## How the lattice parameter b of Al3As2P (Imm2) depends on pressure

We want the pressure at which Al3As2P (Imm2) has a lattice parameter b of 11.714 Å, give or take 0.010 Å. I used PBE in VASP to find it. The runs are limited to 0, 1.5, 3 and 6 GPa.

At 0 GPa, the first result is 11.995 Å. Right now the value is too high. Since pressure usually shortens the lattice parameters, I moved to 3 GPa. The value there is 11.843 Å.

The linear estimate from the last two runs is about 5.5 GPa. I used 6 GPa, the closest setting, and got 11.713 Å. This one is within the tolerance. The search is finished.